The band gap of SiC (P3m1) should come to 3.527 eV, within 0.007 eV. Runs with SCAN0 in VASP search for the shear strain between [11-20] and [0001] that gives it. Structures come from an earlier relaxation with HSE06. Settings are limited to 0, +0.75, +1.5 and +2.25 %.

The search starts at 0 %, which gives 3.616 eV. Because the first run already sits at the end of the available range and its result is too high, the search continues on the one remaining side with +0.75 %, which yields 3.577 eV. From the last two runs, a straight line points to about +1.71 %. Running at the nearest setting, +1.5 %, gives 3.526 eV. The target, 3.527 eV, is reached within tolerance, so the search ends here after three runs.